I looked for the pressure at which the lattice parameter a of YGa5Co (P4/mmm) comes to 4.126 Å, within 0.008 Å, using PET-MAD-S 1.6 in UPET. We can only run the calculations at 0, 1.5, 3 and 6 GPa.

Run one, at 0 GPa: 4.193 Å. The value so far is too high. Since pressure usually shortens the lattice parameters, the next run was 1.5 GPa, which gave 4.168 Å. Drawing a straight line through the last two results puts the target near 4.0 GPa. I ran the nearest setting, 3 GPa, and got 4.145 Å. Right direction, too short a step. Going further, to 6 GPa, gives 4.104 Å. No setting reaches the target of 4.126 Å within the tolerance. The target lies between the results for 3 GPa and 6 GPa, which are neighbouring settings, but neither result is close enough. The closest is 3 GPa, at 4.145 Å. A straight line between the two results reaches 4.126 Å at about 4.4 GPa.